Finding the strain along [001] under uniaxial stress that gives SiGeSn2 (P-4m2) a chosen volume per atom

At what strain along [001] under uniaxial stress does SiGeSn2 (P-4m2) reach a volume per atom of 28.221 Å³, to within 0.020 Å³? Calculations with r2SCAN in GPAW answer this. The set of possible runs is fixed: 0, +1, +2 and +3 %.

We start at 0 %, which gives 27.861 Å³. As stretching a crystal usually gives it more volume, and the result so far is too low, +2 % is tried next. It yields 28.099 Å³. Drawing a straight line through the last two results puts the target at roughly +3.0 %. We therefore run at +3 %, the closest setting available, and get 28.225 Å³. This meets the target of 28.221 Å³ within the tolerance, so no further runs are needed.